# Worked example: searching films that contain indium for a given surface energy

Suppose a surface energy of 0.339 J/m² is required, within 0.010 J/m². Which of 9 films that contain indium provides it? We calculate candidates one at a time, using UPET with PET-OMat-S.

Here are the candidates together with their mean nearest-neighbour distance, taken from earlier calculations.

<table>
<tr><th>candidate</th><th>crystal structure</th><th>film</th><th>mean nearest-neighbour distance (Å)</th></tr>
<tr><td>KInTe2(101)</td><td>I4/mcm</td><td>11.4 Å</td><td>2.9817</td></tr>
<tr><td>In2AgSn(110)</td><td>P4/mmm</td><td>4.7 Å</td><td>3.0253</td></tr>
<tr><td>In5AsP4(11-20)</td><td>R3m</td><td>8.5 Å</td><td>2.5679</td></tr>
<tr><td>In2CuPS2(100)</td><td>I-4m2</td><td>4.0 Å</td><td>2.3833</td></tr>
<tr><td>GaInP2(110)</td><td>I-42d</td><td>8.0 Å</td><td>2.4119</td></tr>
<tr><td>AlInBi2(11-20)</td><td>R-3m</td><td>8.5 Å</td><td>2.9791</td></tr>
<tr><td>GaIn4As3P2(11-20)</td><td>R3m</td><td>4.2 Å</td><td>2.5174</td></tr>
<tr><td>AlInO3(11-20)</td><td>R3c</td><td>5.2 Å</td><td>1.9291</td></tr>
<tr><td>InAlSb2(11-20)</td><td>P3m1</td><td>4.5 Å</td><td>2.6957</td></tr>
</table>

Earlier results for films that contain indium show that those with a larger mean nearest-neighbour distance mostly have a lower surface energy. This guides the choice of the next candidate.

1. For GaIn4As3P2(11-20), the first candidate, the result is 0.375 J/m².
2. Too high, then. Next is In5AsP4(11-20), whose mean nearest-neighbour distance of 2.5679 Å is larger, and it yields 0.533 J/m².
3. Against the rule of thumb, the result for In5AsP4(11-20) moved away from the target, so mean nearest-neighbour distance is not all that counts. The search continues. To bring the value down, AlInBi2(11-20) is calculated (mean nearest-neighbour distance 2.9791 Å, larger): 0.330 J/m².

This is the crystal we were looking for, so the search ends.